## Determination of the thickness of a film with (001) faces at which Ta2ZnO6 (P4_2/mnm) attains a specified electron affinity

The aim is an electron affinity of 4.54 eV (tolerance 0.01 eV) for Ta2ZnO6 (P4_2/mnm), to be reached by adjusting the thickness of a film with (001) faces. All runs are carried out with SIESTA at the AM05 level. No settings other than 4.6, 9.2, 13.7 and 18.3 Å are available for runs.

Starting at 13.7 Å, the calculation yields 4.58 eV.

The value is above the target, and the direction of change is not yet known, so 18.3 Å is tried next. It gives 4.55 eV.

Accordingly, 18.3 Å is the setting sought, with a value of 4.55 eV.